The question here is which of 12 crystals that contain aluminium has a shear modulus of 49.04 GPa, within 1.00 GPa. We calculate the shear modulus for one candidate at a time, using PET-MAD-S 1.6 in UPET 0.3.1. The candidates and their volume per atom, as known from earlier calculations, are these:

| candidate | volume per atom (Å³) |
|---|---|
| Al2In8Sb3AsP6 (Pm) | 27.422 |
| Al4Cd2Se3S5 (Cm) | 20.706 |
| LuAl2GaS6 (R3) | 19.076 |
| AlPd (CsCl type) | 14.205 |
| GaAlSb2 (R3m) | 29.226 |
| AlGa3BiSb3 (Pmm2) | 29.799 |
| AlHgW2O8 (C2/c) | 11.599 |
| AlGa5In2As8 (I-4m2) | 24.193 |
| Al2AsP (F-43m) | 21.703 |
| AlIn4As4P (R3m) | 26.720 |
| Zn3Al3Sb2AsSe3 (Cm) | 25.086 |
| Al5Pd (I4/mcm) | 16.660 |

In crystals that contain aluminium, as earlier results show, the shear modulus mostly decreases as the volume per atom becomes larger. This served as our guide in the search.

For Al2AsP, the first candidate, the calculated shear modulus is 43.35 GPa.

Since the value is too low, the next choice is LuAl2GaS6, with a smaller volume per atom of 19.076 Å³. Its result is 33.88 GPa.

Here the result for LuAl2GaS6 went against the trend in volume per atom, moving away from the target. We take this into account and continue. Since the value is too low, the next choice is AlHgW2O8, with a smaller volume per atom of 11.599 Å³. Its result is 51.77 GPa.

The next candidate is chosen with a straight line through the last two results, which meets the target at a volume per atom of about 12.740 Å³. This is closest to AlPd (14.205 Å³), which gives 55.16 GPa.

The result for AlPd moved away from the target, against the rule of thumb, so the volume per atom is not all that counts. We continue the search. Since the value is too high, the next choice is Al5Pd, with a larger volume per atom of 16.660 Å³. Its result is 49.39 GPa.

This is the crystal we were looking for, so the search ends here.